### Share of Se replaced by S as a means of setting the mean nearest-neighbour distance of Tl3AsSe3 (R3m)

Calculations with PBEsol in Quantum ESPRESSO 7.5 are used to locate the share of Se replaced by S at which the mean nearest-neighbour distance of Tl3AsSe3 (R3m) reaches 2.598 Å to within 0.004 Å. Runs are limited to 0, 33.3, 66.7 and 100 %, and no intermediate settings are available.

A first calculation is made at 100 % and gives 2.587 Å.

A value that is too low at the outermost setting leaves only one direction for the search. The next run therefore used 66.7 %, and the value obtained was 2.596 Å.

This agrees with the target of 2.598 Å within the tolerance, and the search ends after two runs.